Task: find the biaxial strain in the (100) plane at which the effective hole mass of ZrPtS4 (P2/m) reaches 0.628 mₑ, within 0.001 mₑ. Each run calculates the effective hole mass with r2SCAN+D3(BJ) in GPAW. Calculations can be run at -1, 0, +1 and +2 % and at no other settings.

The first run, at +2 %, gives 0.717 mₑ.

Result of the first run, at the edge of the range: too high. The search therefore moves to the only side left and runs 0 %, obtaining 0.632 mₑ.

The direction was right but the step too short. Going further, to -1 %, gives 0.629 mₑ.

This is within the tolerance, so the search ends.